The aim of this part of the work was to locate the biaxial strain in the (001) plane for which the minimum direct gap of Ge3Sn5O8 (Imm2) equals 0.90 eV within a tolerance of 0.02 eV. The calculations were carried out with r2SCAN in the unnamed plane-wave code. The crystal structures used in these calculations had been relaxed beforehand with r2SCAN+rVV10. Since runs are possible only at 0, +0.75, +1.5 and +2.25 %, the answer is restricted to these values.

We began at 0 %, where the calculation yields 0.70 eV.

The opening run used an extreme setting and fell short of the target. This left settings on only one side to test, so +1.5 % was tried next and yielded 0.90 eV.

This is close enough to the target of 0.90 eV to fall within the tolerance, which ended the search.